For K2TaNbO6 (R3m), which biaxial strain in the (0001) plane gives a density of 5.597 g/cm³, to within 0.020 g/cm³? Calculations with PET-OMAD-S, run in UPET, will tell us. The runs are restricted to 0, +1.5, +3 and +4.5 %, and no other settings can be used.

The first run, at 0 %, gives 5.851 g/cm³. Our value is too high. It is known that stretching a crystal usually lowers its density, so the search continues with +1.5 %. This gives 5.729 g/cm³. A linear estimate from the last two runs puts the target at about +3.1 %. The nearest setting we can use is +3 %, giving 5.601 g/cm³. As this falls within the tolerance, we stop the search, having made three runs in total.